Which of the films with (11-20) faces has the wanted surface energy

Target: a surface energy of 0.376 J/m², within 0.060 J/m². Candidates: 11 films with (11-20) faces. Each is calculated in turn with PET-OMat-S in UPET 0.3.1.

Earlier calculations give the mean nearest-neighbour distance of each candidate:

| candidate | crystal structure | film | mean nearest-neighbour distance (Å) |
|---|---|---|---|
| GaAgBrN(11-20) | R3m | 6.6 Å | 2.14 |
| In3AsP2(11-20) | P3m1 | 6.3 Å | 2.58 |
| ZnBeS2(11-20) | R3m | 9.0 Å | 2.13 |
| SnGeSiC(11-20) | P3m1 | 5.6 Å | 2.06 |
| AuPd(11-20) | WC type | 8.4 Å | 2.75 |
| InAlN2(11-20) | P3m1 | 9.9 Å | 1.93 |
| In2Au3Sb5(11-20) | R3m | 6.7 Å | 2.75 |
| Al4C3(11-20) | R-3m | 6.6 Å | 1.96 |
| Zr2CS(11-20) | P6_3/mmc | 6.8 Å | 2.32 |
| GeSn2Te2Se(11-20) | P3m1 | 8.7 Å | 2.81 |
| InNi3Bi(11-20) | P-6m2 | 6.4 Å | 2.55 |

For films with (11-20) faces, earlier results indicate that the surface energy is mostly lower where the mean nearest-neighbour distance is larger. The search uses this to decide which candidate to try.

1. The search starts with GaAgBrN(11-20). The result is 0.304 J/m².
2. Too low, so the search moves to a smaller mean nearest-neighbour distance. ZnBeS2(11-20) has 2.13 Å and gives 0.384 J/m².

That matches 0.376 J/m². Search done after two runs.